We want to find the biaxial strain in the (11-20) plane at which ZnS (P6_3mc) has a strain normal to the plane of -1.79 %, give or take 0.20 %. To get there, we run PBEsol in VASP. We can only run it at -2.4, -1.2, +1.2 and +2.4 %, so those are the settings to pick from.

We start at +1.2 % and get -0.95 %. So far the result is too high. The physics helps here: a crystal that is stretched in a plane usually gets thinner across it. Following that, we pick +2.4 %, which comes out at -1.81 %. +2.4 % works, giving -1.81 %. We needed two runs to get there. Between the runs, exactly -1.79 % would fall at approximately +2.37 %, by interpolation.